## Finding a crystal with a given electronic permittivity among crystals that contain rubidium

Goal: an electronic permittivity of 2.81 (tolerance 0.05) among 10 crystals that contain rubidium. Method: PBE in VASP, one candidate per run. From earlier calculations I already have the minimum direct gap for every candidate, as shown in the following table.

```
candidate            structure  minimum direct gap (eV)
CsRbSiF6                 F-43m                    6.883
RbH                  rock salt                    2.917
RbCdF3        cubic perovskite                    4.373
RbLiSO4                   P6_3                    5.388
Rb2TiF6                  P-3m1                    4.856
Rb2TeBr6                 Fm-3m                    2.270
Rb2HfF6                  P-3m1                    7.128
RbMgF3        cubic perovskite                    7.132
CsRbCl2                 P4/mmm                    4.907
CsRbPtBr3Cl3               R3m                    1.708
```

To choose among the candidates, I rely on earlier results for crystals that contain rubidium, which show that those with a larger minimum direct gap mostly have a lower electronic permittivity. My first calculation was for CsRbCl2. It gave 2.67. Since the value falls short of the target, I took Rb2TiF6, whose minimum direct gap is smaller at 4.856 eV. The result was 2.27. Contrary to the rule of thumb, Rb2TiF6 lies further from the target. The minimum direct gap is evidently not all that counts, and I went on with further candidates. To bring the value up, I picked Rb2TeBr6, with a smaller minimum direct gap (2.270 eV), and got 3.74. By a linear estimate from the last two results, the target corresponds to a minimum direct gap near 3.906 eV. The closest candidate left is RbCdF3, at 4.373 eV. It gave 2.39. The result is below the target. Next came RbH, with a smaller minimum direct gap of 2.917 eV, which gave 2.80. This is the crystal the search was meant to find, and no further candidates need checking.